## Reaching a chosen volume per atom in AlFeBi2O6 (R-3) by adjusting biaxial strain in the (0001) plane

We want to find the biaxial strain in the (0001) plane at which AlFeBi2O6 (R-3) attains a volume per atom of 12.32 Å³, to within 0.04 Å³. This is done with a series of calculations using PBE in VASP. For this question we are restricted to runs at -2, -1, 0, +1 and +2 %.

At 0 %, the initial run gives a value of 11.96 Å³.

The result up to this point is too low. It is known that stretching a crystal usually gives it more volume, so the setting has to be shifted accordingly, and with +1 % the calculation gives 12.15 Å³.

Drawing a straight line through the two latest results, we expect the target near +1.9 %. We therefore run at +2 %, the closest setting available, and obtain 12.34 Å³.

This lies within the tolerance of the target, so the search ends here.